At what biaxial strain in the (0001) plane does the minimum direct gap of MoSeS (P6_3mc) come to 1.653 eV, within 0.010 eV? Calculations with rev-vdW-DF2 in Quantum ESPRESSO answer this. Values exist only at -1, 0, +1 and +2 %, with no intermediate settings.

The search starts at 0 %, with 1.551 eV.

The value is too low, and one run does not show which way to go, so +2 % is tried next: 1.358 eV.

A linear estimate places the target at about −1.1 %. The run at the nearest setting, −1 %, yields 1.657 eV.

The target of 1.653 eV is thus met within the tolerance.